# Search over thickness of a film with (11-20) faces for a target minimum direct gap of ZnBeO2 (P3m1)

At which thickness of a film with (11-20) faces does the minimum direct gap of ZnBeO2 (P3m1) reach 4.192 eV, within 0.010 eV? HSE06@PBE calculations in GPAW are used to find out. The calculations start from structures that had already been relaxed with PBE. Only 4.5, 5.9, 7.4 and 8.9 Å can be used as settings for the runs.

The first run, at 4.5 Å, gives 4.423 eV. Since the first run, at the extreme setting, came out too high, the search can only move in one direction. 5.9 Å comes next and gives 4.319 eV. The last step helped but fell short. The run at 7.4 Å, further along, gives 4.242 eV. The last step went the right way but not far enough. Going further, to 8.9 Å, gives 4.191 eV. With the result this close to 4.192 eV, within the tolerance, no further runs are needed. The search took four runs.

Below is a list of all runs, from first to last.

```
thickness (Å)  minimum direct gap (eV)
4.5                              4.423
5.9                              4.319
7.4                              4.242
8.9                              4.191
```